The search seeks, among 14 crystals of space group P-4m2, one with a shear modulus of 69.9 GPa to within 2.0 GPa, calculating each candidate in turn with PET-OMat-S in UPET. The table lists the mean nearest-neighbour distance of each candidate as obtained in earlier calculations.

```
candidate    mean nearest-neighbour distance (Å)
MgMnS2                                    2.4361
Y4MnFe3Si4                                2.5469
TiPt2Mo5                                  2.5646
Co4Ni3W                                   2.4981
LuMgGa3In3                                3.0843
Ce2FeRuSi2                                2.5918
TiAl2GaSb4                                2.7036
Li2CrTe2                                  2.7601
Mn3In2Re3C2                               2.1895
LiNd2AgBi4                                3.1174
LiAgPbN2                                  2.2837
ZrNbO4                                    2.0803
Al2PN                                     2.0727
Li2TiCoAs2                                2.5622
```

In earlier results for crystals of space group P-4m2, those with a larger mean nearest-neighbour distance mostly showed a lower shear modulus. Candidates are chosen with this in mind. Li2CrTe2 is taken first and gives 6.7 GPa. Since the value is too low, Al2PN follows, with its smaller mean nearest-neighbour distance of 2.0727 Å. The result is 69.0 GPa. The search ends here, as this crystal fulfils the requirement.